Target: a net spin moment per atom of 0.7 μB ± 0.1 μB, among 9 crystals that contain praseodymium. Each net spin moment per atom is calculated individually with PBE in FLEUR.

Earlier calculations give the following values of density of states near the Fermi level for the candidates.

```
candidate	structure	DOS within 0.2 eV of the Fermi level (states/eV per atom)
Pr2CuO4	I4/mmm	2.825
PrSbTe	P4/nmm	4.449
Pr3InC	Pm-3m	5.622
PrYAl4	F-43m	2.783
Pr3AlC	Pm-3m	5.355
Pr3CdC	Pm-3m	5.828
PrLuSn6	P4/mmm	1.907
Pr3ZnC	Pm-3m	5.625
PrTl3	Cu3Au type	1.478
```

The choice of candidate follows a trend seen in earlier results for crystals that contain praseodymium: a higher density of states near the Fermi level mostly comes with a larger net spin moment per atom.

1. The first candidate is Pr2CuO4, with a net spin moment per atom of 0.5 μB.
2. That is too low, so a crystal with a higher density of states near the Fermi level comes next: PrSbTe, with a density of states near the Fermi level of 4.449 states/eV per atom. It gives 0.7 μB.

This crystal meets the target of 0.7 μB within tolerance, so the search stops.